Question: at which share of Pt replaced by Pd does the lattice parameter a of PtSi2 (Pnnm) reach 5.6439 Å, within 0.0060 Å? Calculations with r2SCAN in the unnamed code answer it. Runs can be made only at 0, 25, 50, 75 and 100 %. Settings in between cannot be run.

The first run is at 0 %. It gives 5.6269 Å. A value that is too low at an end setting leaves one direction open. The search takes that direction. 25 % gives 5.6566 Å. No setting reaches 5.6439 Å within the tolerance. The two neighbouring settings 0 % and 25 % give results on either side of it. Of these, 25 % is closer, with 5.6566 Å. Drawing a straight line between the results gives roughly 14 %.